Our task is to find a crystal. It should have a minimum direct gap of 3.6 eV, within 0.1 eV. The candidates are 12 films with (11-20) faces that contain selenium, and we calculate them one by one with r2SCAN in VASP.

For each candidate, the mean nearest-neighbour distance has been calculated before. These values are collected below.

```
candidate          crystal structure    film  mean nearest-neighbour distance (Å)
MgSe(11-20)                 wurtzite   6.3 Å                               2.5120
ZnBeCdSe3(11-20)                P3m1   4.0 Å                               2.2993
NaInSe2(11-20)                  R-3m   4.0 Å                               2.6759
Sn2TeSe(11-20)                  R-3m   8.7 Å                               2.8220
InAgSe2(11-20)                  R-3m   3.9 Å                               2.4781
HgSe(11-20)                 wurtzite   8.9 Å                               2.5844
Cd2SeS(11-20)                   P3m1   8.4 Å                               2.5274
MgBeSe2(11-20)                  P3m1  11.6 Å                               2.2906
Mg3HgSe2S2(11-20)               P3m1   4.1 Å                               2.4974
ZnCd2TeSe2(11-20)               P3m1   8.8 Å                               2.5444
In4CdP4Se(11-20)                 R3m   8.4 Å                               2.5243
ZnCdTeSe(11-20)                  R3m   4.3 Å                               2.4854
```

Here is a useful pattern from earlier results. Among films with (11-20) faces that contain selenium, the minimum direct gap is mostly smaller when the mean nearest-neighbour distance is larger. This guides the search. The search starts at Sn2TeSe(11-20). There the minimum direct gap is 0.9 eV. This result is too low. So we pick a crystal with a smaller mean nearest-neighbour distance. We choose ZnBeCdSe3(11-20), whose mean nearest-neighbour distance is 2.2993 Å. It gives 3.0 eV. The result is below what we want. We turn to MgBeSe2(11-20), which has a smaller mean nearest-neighbour distance of 2.2906 Å. Its calculation gives 3.6 eV. This crystal is the one we wanted. The search ends after three runs.